Which of 16 films with (11-20) faces has a surface energy of 0.56 J/m², within 0.02 J/m²? We calculate the surface energy candidate by candidate with PBE+D3(BJ) in SIESTA.

For each candidate, the mean nearest-neighbour distance is known from earlier calculations. The table lists these values.

```
candidate        crystal structure    film  mean nearest-neighbour distance (Å)
Al2PN(11-20)                   R3m   8.6 Å                                1.996
MgSnN2(11-20)                  R3m   6.8 Å                                2.035
LuCuIN(11-20)                 P3m1   5.6 Å                                2.130
Ag2BrCl(11-20)                R-3m   3.9 Å                                2.628
MgCdSeS(11-20)                P3m1  12.5 Å                                2.489
Ba2SO(11-20)                  R-3m   8.3 Å                                2.634
CdSe(11-20)               wurtzite   6.4 Å                                2.640
CdZnS2(11-20)                  R3m   4.0 Å                                2.347
CdHgS2(11-20)                 P3m1   8.4 Å                                2.520
AlInBiSb(11-20)                R3m   9.2 Å                                2.749
ZnSe(11-20)               wurtzite  11.9 Å                                2.446
SrCaF4(11-20)                 R-3m   4.0 Å                                2.296
In2AsP(11-20)                  R3m   4.3 Å                                2.564
HgCdTe2(11-20)                 R3m   6.9 Å                                2.810
AlGaSbAs(11-20)               P3m1   6.3 Å                                2.528
Li3As(11-20)                P6/mmm  11.3 Å                                2.438
```

Among films with (11-20) faces, a larger mean nearest-neighbour distance has mostly gone together with a lower surface energy in earlier results, and the search makes use of this. We begin with Ba2SO(11-20) and find 0.73 J/m². The result lies above the target. We move to a larger mean nearest-neighbour distance and choose AlInBiSb(11-20) (2.749 Å), which yields 0.56 J/m². With its value inside the tolerance around the target of 0.56 J/m², this crystal completes the search after two runs.